Question: which of 11 crystals that contain bromine has an effective electron mass of 0.351 mₑ, within 0.008 mₑ? The effective electron mass is calculated for one candidate at a time, with r2SCAN in VASP 6.6.1. Before these calculations, all structures had been relaxed using PBE. Earlier calculations give the minimum direct gap of each candidate:

\begin{tabular}{lr}
\hline
candidate & minimum direct gap (eV) \\
\hline
Na5Br4Cl (I4/mmm) & 4.95 \\
CsBa2Br5 (I4/mcm) & 4.90 \\
Cu5Br4Cl (I4/mmm) & 1.53 \\
Rb2SnI3Br3 (Fmm2) & 0.76 \\
Na6BrCl5 (Cmmm) & 5.59 \\
Ag3I2Br (P-3m1) & 1.53 \\
CsPbBr2Cl (P4/mmm) & 2.07 \\
Cs6IBrO2 (P4/mmm) & 0.67 \\
Na6IBrO2 (P4/mmm) & 2.49 \\
Li5Br4Cl (I4/mmm) & 5.94 \\
K5Br4Cl (I4/mmm) & 5.00 \\
\hline
\end{tabular}

Among crystals that contain bromine, a larger minimum direct gap mostly goes with a larger effective electron mass, according to earlier results. The choice follows this.

The first calculation, for Na6IBrO2, gives 0.319 mₑ. The result is below target. Next comes Na5Br4Cl, whose minimum direct gap is larger at 4.95 eV, and it gives 0.351 mₑ. This crystal fits the target, and the search ends after two runs.